# Target ionisation energy of Ge (P4_32_12): search over the thickness of a hydrogen-capped film with (001) faces

The thickness of a hydrogen-capped film with (001) faces is varied until the ionisation energy of Ge (P4_32_12) lies within 0.010 eV of 5.156 eV. The ionisation energy is obtained with PBEsol in VASP 6.6.1. Structure relaxation had been done separately with PBE. Only the settings 3.6, 5.4, 7.2 and 9 Å are available for calculation.

Starting at 5.4 Å, the result is 5.185 eV.

The value is too high. The direction is not yet known, so a further run is made at 3.6 Å. It yields 5.720 eV.

The direction was wrong. The run at 7.2 Å on the other side gives 5.152 eV.

With 5.152 eV, the run at 7.2 Å meets the target of 5.156 eV. The search used three runs.